The task is to find the share of Mg replaced by Cd for which the band gap of Mg5ZnO6 (P31m) equals 0.600 eV, allowing 0.100 eV. Runs are done with PBEsol in VASP 6.6.1. Calculations are limited to the settings 0, 20, 60, 80 and 100 %.

First run at 80 %: 0.290 eV. Since the value is too low and one run cannot show the trend, a run at 100 % follows. It gives 0.000 eV. A straight line through the last two runs reaches the target at about 59 %. Nearest available setting is 60 %, which gives 0.634 eV. This is close enough to 0.600 eV, so the search ends here, after three runs.